Which pressure brings the mean nearest-neighbour distance of B6P (R-3m) to 1.769 Å within 0.001 Å? Runs with WC in SIESTA 5.4.2 answer this. Calculations exist for 0, 1.5, 3 and 4.5 GPa and for no other settings.

The first run, at 0 GPa, gives 1.778 Å. The current value is too high, and pressure usually brings the atoms closer together. We therefore try 1.5 GPa and get 1.773 Å. From the last two runs, a straight line hits the target at roughly 2.7 GPa. At 3 GPa, the closest setting, the result is 1.769 Å. That matches 1.769 Å within the tolerance, and the search is done.